BaS (rock salt): thickness of a film with (110) faces required for a specified electron affinity

For BaS (rock salt), the thickness of a film with (110) faces is varied until the electron affinity reaches 1.52 eV within 0.03 eV. All runs use PBE in CP2K 2026.2. Before these calculations, all structures had been relaxed with LDA. Only the settings 4.4, 8.9, 13.3 and 17.8 Å are supported for runs.

A first calculation at 17.8 Å gives 1.89 eV. With the first run at an end of the range and its value too high, only one direction is left to explore. The workflow continues with 13.3 Å: 1.78 eV. Not far enough yet, so the search continues in the same direction to 8.9 Å, which gives 1.51 eV. The target of 1.52 eV is met within the tolerance after three runs.